## Screening crystals that contain aluminium by longitudinal speed of sound

11 crystals that contain aluminium are candidates. Target longitudinal speed of sound: 5.2 km/s, within 0.1 km/s. Each is calculated in turn with SevenNet-0 in SevenNet 0.13.0.

The table gives the volume per atom of each candidate, taken from earlier calculations.

| candidate | volume per atom (Å³) |
|---|---|
| AlIn2AsP2 (P3m1) | 25.376 |
| Al5As3P2 (R3m) | 22.379 |
| LuAlGa2O6 (R3) | 10.482 |
| AlInCdO4 (R3m) | 12.736 |
| Al2AsP (P-4m2) | 22.110 |
| ZnAl4CdO8 (F-43m) | 10.327 |
| Al4Bi2SbP (P3m1) | 29.014 |
| AlGaInN3 (I4mm) | 11.281 |
| LaTiAl2O6 (P4/mmm) | 10.242 |
| Al2CuPt (P3m1) | 15.065 |
| Zn2Al2O5 (P6_3/mmc) | 10.576 |

For crystals that contain aluminium, earlier results link a larger volume per atom mostly to a lower longitudinal speed of sound, which guides the next choice.

Beginning with LaTiAl2O6, the result is 7.9 km/s. The result is too high, so Al5As3P2 follows, its volume per atom larger at 22.379 Å³. Result 6.3 km/s. This is too high, so a crystal with a larger volume per atom is taken next: Al4Bi2SbP, whose volume per atom is 29.014 Å³. It gives 3.7 km/s. The last two results, joined by a straight line, reach the target at a volume per atom of approximately 25.186 Å³. The next candidate is therefore AlIn2AsP2 (25.376 Å³), giving 4.4 km/s. For the wanted crystal, the search rule and the results so far give a volume per atom between 22.379 Å³ and 25.376 Å³. All untried candidates lie outside this range, so the search ends without a match. AlIn2AsP2 came closest, at 4.4 km/s.